Among 10 crystals of space group P3m1, we seek one whose longitudinal speed of sound is 3.8 km/s, to within 0.1 km/s. Runs in MACE 0.3.16 with MACE-MPA-0 give the longitudinal speed of sound candidate by candidate. Each candidate already has a calculated volume per atom. The values are these:

| candidate | volume per atom (Å³) |
|---|---|
| CaTiTeO2 | 16.60 |
| FeCoPd | 13.09 |
| AlGa2PN2 | 13.90 |
| SrZn2SbAs | 25.47 |
| CdCu7O8 | 12.14 |
| Ca8MgCdSe10 | 31.38 |
| AlGaIn2Sb4 | 32.84 |
| Zn6TeSe2S3 | 22.82 |
| Cr2AlWN4 | 8.90 |
| GaIn5As5P | 28.31 |

Among crystals of space group P3m1, earlier results show that a larger volume per atom mostly goes with a lower longitudinal speed of sound. This guides the choice.

The first calculation treats Ca8MgCdSe10 and yields 4.2 km/s. That is too high, so the next candidate has a larger volume per atom: AlGaIn2Sb4, at 32.84 Å³. It gives 3.7 km/s. That is within the tolerance, so this crystal is the one sought. The search stops here.